This section looks for the biaxial strain in the (110) plane at which the in-plane stress of BaSrHf2O6 (P4/mmm) is 2.79 GPa, within 0.50 GPa. All runs use PET-OMAD-S in UPET. Calculations can be carried out only at the following settings: -1.6, -0.8, +0.8 and +1.6 %.

Starting at +1.6 %, the result is 4.85 GPa. At this stage the value is too high. Given that more stretching needs more tensile stress, -0.8 % is the setting to try next, and it gives -2.68 GPa.

Using a straight line through the last two runs, the estimate is about +0.94 %. The nearest setting, +0.8 %, yields 2.51 GPa. This is within the tolerance of the target, and the search ends.